The task: find the biaxial strain in the (0001) plane at which AlBN2 (P3m1) has a mean nearest-neighbour distance of 1.638 Å, to within 0.001 Å. Each run is a PET-MAD-S 1.6 calculation in UPET. The choice is limited to -2, -1, 0, +1 and +2 %, the only settings at which runs can be made.

The search begins at +1 %, which gives 1.648 Å.

The value is too high. Since stretching a crystal usually moves its atoms apart, the next setting to try is 0 %, which gives 1.643 Å.

A linear estimate from the last two runs points to about −1.0 %, so we run at −1 %, the closest setting, and get 1.638 Å.

This meets the target within the tolerance, and the search ends.